Among 10 crystals that contain copper, a crystal is sought with a transverse speed of sound of 2.75 km/s, within a tolerance of 0.04 km/s. The transverse speed of sound of each candidate is calculated in turn with MACE-MPA-0, using MACE. The candidates, together with their volumes per atom from earlier calculations, are listed below.

```
candidate            volume per atom (Å³)
ZnIn4CuO8 (F-43m)                    13.2
Fe2Co2Ni7Cu (P-4m2)                  11.2
MgCuO2 (R3m)                         12.0
V7Cu (Im-3m)                         13.1
Cu3BiS4 (P-43m)                      20.5
TiCoCu2 (Pmmm)                       12.8
Cu2PtRh (I-4m2)                      13.5
Mg2Zn2CdCuO6 (Cm)                    12.9
Co2NiCu (Cmmm)                       11.2
V7Cu (I4/mmm)                        13.1
```

In earlier results for crystals that contain copper, the volume per atom and the transverse speed of sound mostly move in opposite directions, those with a larger volume per atom having a lower transverse speed of sound. This serves as a guide to the choice. Co2NiCu is calculated first and gives 3.23 km/s. This result is too high, so a crystal with a larger volume per atom is taken next: Cu2PtRh, with a volume per atom of 13.5 Å³. It gives 2.17 km/s. A linear estimate from the last two results suggests a volume per atom of roughly 12.2 Å³. Among the candidates left, MgCuO2 (12.0 Å³) is nearest, and its calculation yields 2.73 km/s. MgCuO2 meets the target with 2.73 km/s.